Which of these 11 crystals of three elements has a minimum direct gap of 5.9 eV, within 0.2 eV? I answered this with mBJ calculations in VASP, one candidate after another. The crystal structures were relaxed beforehand with r2SCAN, not with the method used here. The candidates and their mean atomic masses, which are already known:

```
candidate  structure  mean atomic mass (u)
Si3GeC2           Cc                    30
ZrHf3O8           P1                    63
HfPbO3      P6_3/mmc                    87
TlAgTe          Pnma                   147
LiAlO2         I-42d                    16
Zr3Si3N8          R3                    34
TaCuN2          R-3m                    68
ZrAl2O5         Cmcm                    28
Sc2Zr2O7       Fd-3m                    35
MgZnO2      I4_1/amd                    30
Y3Al4N7         C2/m                    34
```

The choice is guided by earlier results for crystals of three elements, where a higher mean atomic mass has mostly come with a smaller minimum direct gap.

Starting with TaCuN2, I obtain a minimum direct gap of 0.9 eV. The value falls short, so the next candidate is LiAlO2, with the lower mean atomic mass of 16 u. I get 7.5 eV. That is too high, so I take a crystal with a higher mean atomic mass: Sc2Zr2O7, with 35 u. It gives 3.2 eV. The last two results define a straight line that reaches the target at a mean atomic mass of about 23 u. Of the candidates not yet calculated, ZrAl2O5 (28 u) is closest, and its result is 5.9 eV. That matches the target of 5.9 eV, so the search ends here after four runs.